## Screening of crystals that contain silicon with respect to band gap

A crystal with a band gap of 4.4 eV, within 0.1 eV, was searched for among 10 crystals that contain silicon. To this end, the band gap was computed with VASP 6.6.1, using mBJ, for one candidate at a time. Prior to these calculations, all structures were relaxed at the LDA level. The candidates are listed below together with their known mean atomic mass.

```
candidate,mean atomic mass (u)
SiGe3O8 (Immm),31
SiGeSe2S2 (C2),54
HfSiO4 (Cmmm),45
SiGe5N8 (I-4),36
SiGeO4 (I4_1md),27
Si2SnO6 (C2),30
SiGePb2O8 (C2/m),54
Si2GeN4 (P1),26
MgSiO3 (Pbcn),20
Hf2SiGeO8 (C2/m),49
```

The choice of the next candidate was based on earlier results for crystals that contain silicon, according to which a higher mean atomic mass is mostly accompanied by a smaller band gap.

For MgSiO3, the first candidate, the band gap was calculated as 7.3 eV. As the value was too high, SiGe5N8 was taken next because of its higher mean atomic mass of 36 u. A value of 3.8 eV was obtained. Fitting a straight line to the last two results pointed to a mean atomic mass of about 33 u. Next was SiGe3O8, with 31 u, the nearest available. Result: 4.4 eV. Agreement within the tolerance was thereby obtained, and the search among the crystals was ended after three runs.